Al2GaInN4 (I-4): the strain along [100] under uniaxial stress required for a prescribed uniaxial stress

To determine at which strain along [100] under uniaxial stress the uniaxial stress of Al2GaInN4 (I-4) comes to 4.316 GPa (within 0.400 GPa), we performed a series of PET-MAD-S 1.6 calculations with UPET 0.3.1. Runs can be carried out only at -2.4, -1.2, +1.2 and +2.4 %, with no intermediate settings.

We began at -1.2 %, which yields -1.985 GPa.

With the current value too low, the choice of the next setting follows from the fact that more stretching needs more tensile stress. Accordingly, +2.4 % is calculated next and yields 4.283 GPa.

This value is within the tolerance, so the search ends after two runs.